I ask which of 9 crystals of four elements has a mean nearest-neighbour distance of 2.91 Å, within 0.02 Å, and calculate the mean nearest-neighbour distance one candidate at a time with PET-OMat-S+D3(BJ) in UPET.

The mean atomic mass is already known for every candidate and is listed below.

```
candidate          mean atomic mass (u)
YScAl2N4 (P4mm)                   30.48
BeCdTeSe (Pmm2)                   82.00
LiAgB2S4 (I-4)                    33.08
YScIn2N4 (P4mm)                   52.44
InSb3Te3Se3 (R3m)                109.98
AlB3PN3 (Pmm2)                    16.55
ZrHf2PtS8 (P-1)                   74.98
LuCuIN (P3m1)                     94.86
AlGa4InAs6 (R3)                   72.52
```

Earlier results for crystals of four elements show that those with a higher mean atomic mass mostly have a larger mean nearest-neighbour distance. I use this trend to guide the choice of the next candidate.

I start with ZrHf2PtS8, whose mean nearest-neighbour distance comes out as 2.47 Å.

Since the value is too low, the next candidate should have a higher mean atomic mass. I take LuCuIN (94.86 u), which yields 2.16 Å.

With LuCuIN, the value moved away from the target. Evidently the mean atomic mass is not the only factor at play. Since the value is too low, the next candidate should have a higher mean atomic mass. I take InSb3Te3Se3 (109.98 u), which yields 2.91 Å.

I therefore take this crystal as the one I was looking for, since its result meets the target within the tolerance. In total I made three runs.